Our goal here: a Fermi velocity of 4.356 ×10⁵ m/s for Al2NiRh (P4/mmm), within 0.020 ×10⁵ m/s, by choosing the right strain along [001] under uniaxial stress. All runs are done with PW91 in SIESTA 5.4.2. The settings we are able to run are -1.2, 0, +1.2 and +2.4 %, and no others.

At +2.4 %, our first calculation gives 4.748 ×10⁵ m/s. The first run used the setting at one end of the range, and its result was already too high. That leaves only the settings on one side, so the next run uses +1.2 %, which gives 4.637 ×10⁵ m/s.

A straight line through the last two runs reaches the target at about −1.8 %. The nearest setting available is −1.2 %, which gives 4.348 ×10⁵ m/s. With 4.348 ×10⁵ m/s at −1.2 %, we are within tolerance, so the search ends here after three runs.